**Strain along [001] under uniaxial stress as a means to set the volume per atom of Ga2B3P5 (Imm2)**

We determine, with PBEsol in ABINIT 10.8.3, the strain along [001] under uniaxial stress at which Ga2B3P5 (Imm2) attains a volume per atom of 14.41 Å³ to within 0.02 Å³. The accessible settings are restricted to -2.4, -1.2, 0, +1.2 and +2.4 %.

At −1.2 %, the result is 14.50 Å³.

With the value too high, the next step follows from physics: stretching a crystal usually gives it more volume. Hence −2.4 %, giving 14.41 Å³.

This meets the target of 14.41 Å³ within tolerance, ending the search after two runs.